Which share of S replaced by Se gives LaS (rock salt) a lattice parameter a of 5.8674 Å, within 0.0100 Å? We address this with PBEsol calculations in VASP 6.6.1. Calculations are available only at 0, 25, 50, 75 and 100 %.

Our first run uses 0 % and returns 5.8031 Å. A value that is too low results from the first, extreme setting. Only the settings on one side stay in play. 50 % follows and gives 5.9156 Å.

A linear estimate from the last two runs points to about 29 %. We run the closest available setting, 25 %. This yields 5.8607 Å. It matches 5.8674 Å within the tolerance. The search ends after three runs.